# Finding the biaxial strain in the (110) plane at which In2AsP (P-4m2) reaches a target volume per atom

To find the biaxial strain in the (110) plane that brings the volume per atom of In2AsP (P-4m2) to 27.152 Å³ (tolerance 0.030 Å³), we ran a series of PBEsol calculations in VASP. Only the settings -0.8, 0, +0.8 and +1.6 % are accessible in the present set of runs.

The first run, at -0.8 %, gives 26.575 Å³. At this stage the result was too low. It is known that stretching a crystal usually gives it more volume, so +0.8 % was chosen next, giving 26.965 Å³. At +1.6 %, the setting closest to the linear estimate of +1.57 %, the result is 27.147 Å³. Since this result is within the tolerance, no further runs were needed. In total, the search took three runs.